This section searches for the pressure that gives NiCu2Pt (C2/m) a Fermi velocity of 4.740 ×10⁵ m/s, with a tolerance of 0.005 ×10⁵ m/s. All runs use PBE, as implemented in VASP 6.6.1. Calculations are available only at 0, 1.5, 3 and 4.5 GPa.

At 0 GPa, the first run yields 4.633 ×10⁵ m/s. Settings on only one side remain after the first run, at an extreme setting, returned a value that is too low. Running 1.5 GPa next gives 4.669 ×10⁵ m/s.

From a linear estimate through the last two points, the target lies at about 4.5 GPa. The run at the nearest available setting, 4.5 GPa, gives 4.739 ×10⁵ m/s. This meets the target of 4.740 ×10⁵ m/s within the tolerance, and no further runs are needed.